Which of 8 crystals of space group I4/mcm has an entropy at 298 K of 35.4 J/(K·mol of atoms), to within 0.6 J/(K·mol of atoms)? Each candidate is calculated in turn with PBEsol in VASP.

The mean nearest-neighbour distance of each candidate, known from earlier calculations, is listed below.

```json
[
  {"candidate": "KAuF4", "mean nearest-neighbour distance (Å)": 2.06},
  {"candidate": "Ta2Si", "mean nearest-neighbour distance (Å)": 2.59},
  {"candidate": "Ta2Be", "mean nearest-neighbour distance (Å)": 2.51},
  {"candidate": "Al2Cu", "mean nearest-neighbour distance (Å)": 2.51},
  {"candidate": "KInSe2", "mean nearest-neighbour distance (Å)": 2.82},
  {"candidate": "GaPt3", "mean nearest-neighbour distance (Å)": 2.61},
  {"candidate": "Ni2B", "mean nearest-neighbour distance (Å)": 2.11},
  {"candidate": "BaZrO3", "mean nearest-neighbour distance (Å)": 2.25}
]
```

In earlier results for crystals of space group I4/mcm, those with a larger mean nearest-neighbour distance have mostly had a higher entropy at 298 K. This trend, which holds for crystals of space group I4/mcm, is used to guide the choice.

1. Starting with Ta2Si, the result is 29.8 J/(K·mol of atoms).
2. The value is below the target. The next candidate has a larger mean nearest-neighbour distance: KInSe2, at 2.82 Å, which gives 42.5 J/(K·mol of atoms).
3. On a linear estimate, the target corresponds to a mean nearest-neighbour distance near 2.69 Å. Among the remaining crystals GaPt3 is closest, at 2.61 Å, and its result is 40.0 J/(K·mol of atoms).

Search closed after three runs. On the evidence gathered, the wanted mean nearest-neighbour distance should lie between 2.59 Å and 2.61 Å. None of the candidates not yet calculated falls in that window. Of those calculated, GaPt3 came nearest, at 40.0 J/(K·mol of atoms).